Searching crystals that contain platinum for a wanted effective hole mass

Among 10 crystals that contain platinum, we want one whose effective hole mass comes to 0.573 mₑ, within 0.030 mₑ. The calculations use GLLB-SC in GPAW 26.7.0, one candidate at a time. Keep in mind that the structures were first relaxed with PBE+D3(BJ), and only then were the values calculated with another method.

Before we start, it helps to look at the band gap of each candidate. These values come from earlier calculations:

| candidate | band gap (eV) |
|---|---|
| PtSnSe2S2 (P2/m) | 0.52 |
| TiPtS4 (P2/m) | 0.67 |
| PtSnSe2S2 (C2/m) | 0.52 |
| ZrPtS4 (P3m1) | 1.05 |
| PtSn2Se4S2 (Cm) | 0.53 |
| PtSnSeS3 (Pm) | 0.84 |
| Pt2SnS6 (P-31m) | 1.38 |
| ZrPtS4 (P2/m) | 1.00 |
| Pt2SnS6 (P-3m1) | 0.64 |
| Pt2Sn2SeS7 (P3m1) | 0.95 |

We can use a trend seen in earlier results for crystals that contain platinum. Those with a larger band gap mostly have a larger effective hole mass, which tells us where to look.

Our first candidate, Pt2SnS6 (P-3m1), gives 1.068 mₑ. That is too high, so next we try a crystal with a smaller band gap: PtSnSe2S2 (P2/m), whose band gap is 0.52 eV. It gives 0.325 mₑ. Following a straight line through the two latest results, we want a band gap near 0.56 eV. PtSn2Se4S2, with 0.53 eV, is the closest one left. It gives 0.384 mₑ. Here the search comes to an end without a hit. To see why, look at the range: based on what we have computed and the rule behind the search, the band gap should sit between 0.53 eV and 0.64 eV. Every candidate still left lies outside it. Of the crystals we did compute, PtSn2Se4S2 came closest, with 0.384 mₑ.